The task is to find the pressure giving V2CdO6 (Fm-3m) a volume per atom of 10.894 Å³, to within 0.050 Å³. Runs are done with PBE in GPAW. Runs are possible only at 0, 5, 10, 15 and 20 GPa.

The first run, at 5 GPa, gives 11.386 Å³.

It is known that pressure lowers the volume per atom. With the value too high, the next setting is 15 GPa, and it gives 10.908 Å³.

That lies within tolerance of the target of 10.894 Å³. The search ends after two runs.